Finding a target maximum atomic spin moment among films with (11-20) faces that contain copper

We now ask which of 10 films with (11-20) faces that contain copper has a maximum atomic spin moment of 0.716 μB, within 0.100 μB. The maximum atomic spin moment is calculated with PBE in VASP, one candidate at a time.

From earlier calculations, the mean nearest-neighbour distance of each candidate is already known. The values are listed below.

| candidate | crystal structure | film | mean nearest-neighbour distance (Å) |
|---|---|---|---|
| PrCuO2(11-20) | R-3m | 3.7 Å | 1.9053 |
| CuRh(11-20) | WC type | 8.0 Å | 2.5302 |
| AlCoCu(11-20) | P3m1 | 5.3 Å | 2.4048 |
| CoCu(11-20) | WC type | 5.0 Å | 2.3835 |
| NiCu(11-20) | R-3m | 7.5 Å | 2.4318 |
| Ni2Cu(11-20) | CdI2 type | 6.3 Å | 2.4173 |
| EuCuO2(11-20) | R-3m | 3.7 Å | 1.8951 |
| CoNiCu(11-20) | P3m1 | 6.3 Å | 2.4024 |
| MnCuSe2(11-20) | R-3m | 3.7 Å | 2.3260 |
| FeCuSe2(11-20) | P3m1 | 5.9 Å | 2.3331 |

Earlier results for films with (11-20) faces that contain copper show that those with a larger mean nearest-neighbour distance mostly have a smaller maximum atomic spin moment. We use this to guide the choice of candidates. We start the search with MnCuSe2(11-20) and obtain 3.730 μB. The result is above the target. We therefore choose a candidate with a larger mean nearest-neighbour distance, namely NiCu(11-20) at 2.4318 Å, and obtain 0.547 μB. A linear estimate gives a mean nearest-neighbour distance of about 2.4262 Å. Among the remaining candidates, Ni2Cu(11-20) comes closest at 2.4173 Å. It gives 0.692 μB. This crystal is the one we were looking for, so the search ends here.